The task is to find the biaxial strain in the (001) plane giving ZrO2 (P2_1/c) a minimum direct gap of 3.620 eV, to within 0.006 eV. Runs are done with PBEsol in VASP 6.6.1. Calculations can be run at -2, -1, 0, +1 and +2 % and at no other settings.

The first result, at 0 %, is 3.639 eV.

The value is too high, but a single run cannot tell which way to move. At +1 % we get 3.608 eV. The target of 3.620 eV lies between the results for 0 % and +1 %, which are neighbouring settings, but neither result is within tolerance. The closest is +1 %, with 3.608 eV. A straight line between the two results reaches the target at about +0.6 %.